## A wanted effective electron mass among crystals of space group P1

Task: among 11 crystals of space group P1, find one with an effective electron mass of 1.04 mₑ, within 0.04 mₑ. I compute one candidate at a time, using PBEsol in the unnamed plane-wave code.

The minimum direct gap of every candidate is already known from earlier calculations. I list them here.

\begin{tabular}{lr}
\hline
candidate & minimum direct gap (eV) \\
\hline
Al2GaInS5O & 1.471 \\
ZnBe2Cd3Te6 & 1.355 \\
Si3CO8 & 5.851 \\
Zn2HgS3 & 1.012 \\
Li2H6SeSO10 & 4.082 \\
AlInCu2SeS3 & 0.622 \\
ZrHf2Sn3N8 & 1.178 \\
ZrHf2Si3N8 & 2.598 \\
Ge2PbTe2Se & 0.578 \\
ZrHf2Ge3N8 & 2.300 \\
ScAlCu2SeS3 & 1.605 \\
\hline
\end{tabular}

I rely on a trend seen in earlier results for crystals of space group P1: a larger minimum direct gap usually means a larger effective electron mass.

I begin with ZrHf2Sn3N8 and get an effective electron mass of 0.27 mₑ.

Too low a result was obtained, and the next candidate, ZrHf2Si3N8, was picked for its larger minimum direct gap of 2.598 eV. Its result is 1.02 mₑ.

That is the crystal sought. I needed two runs to find it.